For AlN (zinc blende), find the biaxial strain in the (001) plane that gives a volume per atom of 10.62 Å³, to within 0.02 Å³. You compute each setting with PBEsol in the unnamed plane-wave code. You can run the calculation only at -1.6, -0.8, 0, +0.8 and +1.6 %.

At 0 %, the first calculation yields 10.49 Å³.

The current value is too low. From physics we know that stretching a crystal usually gives it more volume, so +0.8 % is the sensible next choice. It yields 10.56 Å³.

Drawing a straight line through the last two results puts the target near +1.49 %. The run at +1.6 %, the nearest setting, gives 10.63 Å³.

With this result the search is complete.

The table below lists every run described above, in the order in which they were made.

\begin{tabular}{lr}
\hline
strain (\%) & volume per atom (Å³) \\
\hline
0 & 10.49 \\
0.8 & 10.56 \\
1.6 & 10.63 \\
\hline
\end{tabular}